Finding the strain along [0001] under uniaxial stress at which CdPbTeSe (R3m) reaches a target density

We look for the strain along [0001] under uniaxial stress at which CdPbTeSe (R3m) has a density of 7.636 g/cm³. A difference of 0.004 g/cm³ is allowed. The runs use r2SCAN in VASP. The choice is limited to -1.6, -0.8, 0, +0.8 and +1.6 %. A run at a setting in between is not possible.

The first setting is 0 %. It gives 7.616 g/cm³.

With the value too low, and knowing that stretching a crystal usually lowers its density, we choose -1.6 %. This run gives 7.655 g/cm³.

We draw a straight line through the last two results. It meets the target near -0.82 %. We run at -0.8 %, the closest setting, and get 7.636 g/cm³.

This is close enough to 7.636 g/cm³. The search ends after three runs.